Calculations with MACE-MPA-0 in MACE were made for one candidate after another, to find among 13 crystals of space group P31m that contain carbon one with a Debye temperature of 663.56 K within 10.00 K.

The mean atomic mass was already known for every candidate, as listed below.

<table>
<tr><th>candidate</th><th>mean atomic mass (u)</th></tr>
<tr><td>Si3GePb2C6</td><td>53.6</td></tr>
<tr><td>GePb6C5</td><td>114.7</td></tr>
<tr><td>Li4CS6O</td><td>20.7</td></tr>
<tr><td>SiSn5C6</td><td>57.8</td></tr>
<tr><td>Si3Ge2PbC6</td><td>42.4</td></tr>
<tr><td>Zr2HfSi3C6</td><td>43.1</td></tr>
<tr><td>Si5SnC6</td><td>27.6</td></tr>
<tr><td>Ti5SiC6</td><td>28.3</td></tr>
<tr><td>Ta5SiC6</td><td>83.7</td></tr>
<tr><td>HfV2Si3C6</td><td>36.4</td></tr>
<tr><td>TiW3Si2C6</td><td>60.6</td></tr>
<tr><td>GeSn6C5</td><td>70.4</td></tr>
<tr><td>Nb5SiC6</td><td>47.1</td></tr>
</table>

In earlier results for crystals of space group P31m that contain carbon, those with a higher mean atomic mass had mostly shown a lower Debye temperature. The candidates were selected on this basis. First, Si5SnC6 was calculated, giving 849.17 K. The value lay above the target. SiSn5C6, with a higher mean atomic mass of 57.8 u, was calculated next and gave 414.50 K. A straight line through the last two results put the target at a mean atomic mass of about 40.5 u. Of the remaining candidates, Si3Ge2PbC6 (42.4 u) came nearest and gave 603.39 K. A linear estimate through the last two results suggested a mean atomic mass near 37.5 u. The nearest remaining candidate, HfV2Si3C6 at 36.4 u, yielded 576.43 K. With HfV2Si3C6, the result went the wrong way despite the rule of thumb, which showed that the mean atomic mass alone did not settle the matter. The search was continued. Since the value was below the target, the search moved to a lower mean atomic mass with Ti5SiC6, at 28.3 u, which gave 665.64 K. With this result, the crystal that had been sought was found after five runs.